In this example, runs with PBE+D3 in CP2K are made at different settings of pressure until the lattice parameter b of Al4SbAsP2 (Pmm2) lies within 0.01 Å of 7.89 Å. The setting can take only the values 0, 1.5, 3 and 6 GPa, and each run uses one of these.

The search starts at 3 GPa. The result there is 7.98 Å.

So far the value is too high. It is known that pressure usually shortens the lattice parameters. The search therefore moves to 6 GPa, with the result 7.89 Å. Since this value is within the tolerance, no further run is needed. In total, the search took two runs.